The question addressed is which of 11 films that contain aluminium has an ionisation energy of 6.66 eV, within 0.03 eV. The ionisation energy is calculated one candidate at a time with PBE0@PBE in GPAW. Relaxation of the crystal structures was carried out earlier with PBE.

For each candidate, the band gap has been determined in earlier calculations. These values are collected in the table below.

| candidate | crystal structure | film | band gap (eV) |
|---|---|---|---|
| Ga3AlAs4(11-20) | P3m1 | 10.1 Å | 2.5 |
| AlN(10-10) | wurtzite | 13.5 Å | 4.7 |
| Al2AsP(010) | Cm | 17.9 Å | 2.4 |
| Al2GaAsP2(11-20) | P3m1 | 5.9 Å | 1.8 |
| Al3BP4(010) | Cm | 3.7 Å | 3.3 |
| Al3Ga2As5(100) | – | 8 Å, As at the surface | 2.4 |
| InAlN2(010) | Pmc2_1 | 5.8 Å | 2.8 |
| AlGaIn2N4(11-20) | P3m1 | 8.4 Å | 2.5 |
| AlGa2As3(010) | Imm2 | 12.2 Å | 2.3 |
| Al3As2P(11-20) | P3m1 | 8.0 Å | 2.6 |
| Al5GaN6(10-10) | P31m | 4.7 Å | 3.8 |

For films that contain aluminium, it is known from earlier results that a larger band gap mostly goes with a higher ionisation energy. Candidates are chosen with this in mind. A first calculation was made for AlGaIn2N4(11-20), giving 6.49 eV. The value is too low. The search moves to a larger band gap. For InAlN2(010), with 2.8 eV, the result is 6.34 eV. Contrary to the rule of thumb, InAlN2(010) gave a value further from the target, which shows that the band gap does not decide the matter alone. The search was then continued. Since the result was too low, Al3BP4(010) was chosen next for its larger band gap of 3.3 eV. A value of 6.61 eV was obtained. To bring the result up, a candidate with a larger band gap is needed. The next calculation is for Al5GaN6(10-10), with a band gap of 3.8 eV, and gives 6.66 eV. This is the crystal that was looked for, and no further candidates are examined. In total, four runs were required.